# Searching among crystals of space group Cm that contain arsenic for a given shear modulus

One of 16 crystals of space group Cm that contain arsenic is wanted whose shear modulus is 19 GPa within 1 GPa. The shear modulus comes from PET-OMat-S runs in UPET 0.3.1, one crystal per run.

Earlier calculations give the following mean nearest-neighbour distances for the candidates.

| candidate | mean nearest-neighbour distance (Å) |
|---|---|
| AlB3As2P2 | 2.072 |
| Ga5InSb5As | 2.644 |
| In6SbAs4P | 2.657 |
| K4Na2Al2As3P | 2.851 |
| Ag2As2Se3S3 | 2.401 |
| Al3AsP2 | 2.397 |
| GaIn5Sb5As | 2.767 |
| Al3In2Sb3As2 | 2.622 |
| Al6Sb3As2P | 2.500 |
| AlGa3In2SbAs5 | 2.547 |
| Al4AsP3 | 2.395 |
| Al5InAs5P | 2.455 |
| Cu2AuAsSeS3 | 2.342 |
| Al4GaAsP4 | 2.392 |
| Al3Ga3Sb4As2 | 2.562 |
| AlGaIn4Sb4As2 | 2.652 |

The mean nearest-neighbour distance serves as a guide here, since earlier results for crystals of space group Cm that contain arsenic show that a larger mean nearest-neighbour distance mostly comes with a lower shear modulus.

AlB3As2P2 comes first and gives 81 GPa.

Too high, so next comes a crystal with a larger mean nearest-neighbour distance: GaIn5Sb5As, at 2.767 Å. It gives 19 GPa.

The crystal fits the target 19 GPa. The search is finished.